# Crystals that contain oxygen: screening by band gap

Target band gap: 3.12 eV, within 0.20 eV. Candidates: 12 crystals that contain oxygen. Calculated one by one, PBEsol, GPAW with local orbitals.

Each candidate's mean atomic mass is already available. Here it is.

```
candidate        mean atomic mass (u)
CdPbTe2O6 (Pm)                  67.08
AlNO4 (P3_121)                  17.50
HfSnO4 (Cmmm)                   60.20
ScAlO3 (R3c)                    23.99
FeRuBi2O6 (R3)                  67.09
ZrSi3O8 (P3)                    25.29
ZrHfO4 (Cmmm)                   55.62
Ti2O3 (R-3c)                    28.75
TiRuO4 (Cmmm)                   35.49
ZrTiO4 (I4_1/a)                 33.85
Ta2NbSbO10 (Pm)                 52.61
ZrTi3O8 (P1)                    30.23
```

Earlier results on crystals that contain oxygen: as the mean atomic mass rises, the band gap mostly falls. A higher mean atomic mass usually means a smaller band gap. This guides which candidate to try.

Started with CdPbTe2O6. Got 1.70 eV.

This is below the target, so a crystal with a lower mean atomic mass is next: Ta2NbSbO10, with 52.61 u. It gives 1.68 eV.

Ta2NbSbO10 moved away from the target, against the rule of thumb. So mean atomic mass is not all that counts. Search continues. Under target, so lower mean atomic mass next. Candidate TiRuO4, mean atomic mass 35.49 u. Result: 0.00 eV.

Result for TiRuO4 went the wrong way. Mean atomic mass alone does not decide it. Continuing. Under target, so lower mean atomic mass next. Candidate AlNO4, mean atomic mass 17.50 u. Result: 5.42 eV.

From the last two results, a straight line points to a mean atomic mass of about 25.13 u. Ran ZrSi3O8 (25.29 u): 5.18 eV.

The value is too high. With a higher mean atomic mass of 33.85 u, ZrTiO4 is next and gives 3.07 eV.

This crystal is the one we wanted. Search done after six runs.